We look among 10 crystals that contain tungsten for one whose bulk modulus equals 62 GPa to within 3 GPa. Each candidate in turn receives an r2SCAN+rVV10 calculation in VASP.

The table below lists the formation energy for every candidate, taken from earlier calculations.

```
candidate  structure  formation energy (eV/atom)
W3MoS8         P-6m2                       -1.00
WSe2        P6_3/mmc                       -0.61
W3MoSe8        P-6m2                       -0.64
WS2         P6_3/mmc                       -0.97
WMoO4          P-6m2                       -2.09
WMoTe4         P-6m2                       -0.19
W3MoTe8        P-6m2                       -0.14
WSnSe2S2        P3m1                       -0.40
W3MoO8         P-6m2                       -2.09
WMoTe2S2       P-6m2                       -0.48
```

The choice of the next candidate follows a trend seen in earlier results for crystals that contain tungsten: a higher formation energy mostly comes with a lower bulk modulus. We take WMoTe2S2 first and obtain a bulk modulus of 50 GPa. We are below the target and move to WSe2, whose formation energy of -0.61 eV/atom is lower. This gives 52 GPa. This result is too low, so we turn to a crystal with a lower formation energy: W3MoS8, whose formation energy is -1.00 eV/atom. It gives 60 GPa. The result meets the target of 62 GPa, so this crystal is the one sought.